**Tuning the strain normal to the plane of TaSn3Se8 (P2/m) by biaxial strain in the (010) plane**

At which biaxial strain in the (010) plane does TaSn3Se8 (P2/m) have a strain normal to the plane of 0.367 %? Tolerance 0.040 %. Runs use PBE+D3(BJ) in VASP. Settings are limited to -1, -0.5, +0.5 and +1 %. Other values cannot be run.

Run 1, at -0.5 %, gives 0.176 %. Value too low at this point. A crystal that is stretched in a plane usually gets thinner across it, so we try -1 % next. The run gives 0.377 %. Close enough to 0.367 %. Search done after two runs. Interpolating between runs, exactly 0.367 % would come at about -0.975 %.